### Selection of a crystal with a given net spin moment per atom from a set of crystals that contain tin

A net spin moment per atom of 1.03 μB, within 0.04 μB, is sought among 12 crystals that contain tin. For this purpose, the candidates are calculated individually with VASP 6.6.1 at the PBE level. The density of states near the Fermi level of each candidate, known from earlier calculations, is listed in the following table.

```
candidate,structure,DOS within 0.2 eV of the Fermi level (states/eV per atom)
Sr2RuSnO6,I4/m,0.42
Cr2MoSn6,C222,0.74
LaFe3Sn2,P6/mmm,0.99
MnFe5Ge2Sn2,Cm,0.53
Mn3Sn,P6_3/mmc,0.87
Sr2RuSnO6,Fm-3m,0.44
Ga2Co3Sn2,Cm,0.90
Ru2SnPbO6,P4/mmm,0.53
Fe3SiSn,R3m,0.67
ZnFeSn8,C222,0.53
VSnH3,Cmcm,0.36
Co3Sn2SeS,R3m,0.48
```

Earlier results for crystals that contain tin show that those with a higher density of states near the Fermi level mostly have a larger net spin moment per atom. This was used to guide the choice of candidates.

1. Starting with Ga2Co3Sn2, a value of 0.30 μB is obtained.
2. This result is too low, so a crystal with a higher density of states near the Fermi level is taken next: LaFe3Sn2, with a density of states near the Fermi level of 0.99 states/eV per atom. It gives 1.01 μB.

As this value lies within the tolerance of the target, the search among the crystals was concluded with this candidate.